Calculations with PBEsol in VASP are used to locate the biaxial strain in the (010) plane at which the density of Co3Pd (Imm2) equals 10.344 g/cm³ to within 0.030 g/cm³. Runs are available only at -3.6, -2.4, -1.2 and 0 %.

The first run, at 0 %, gives 10.170 g/cm³.

The current value is too low, and stretching a crystal usually lowers its density. This points to -1.2 % as the next setting. It gives 10.342 g/cm³.

The search is complete after two runs, since this value is within the tolerance.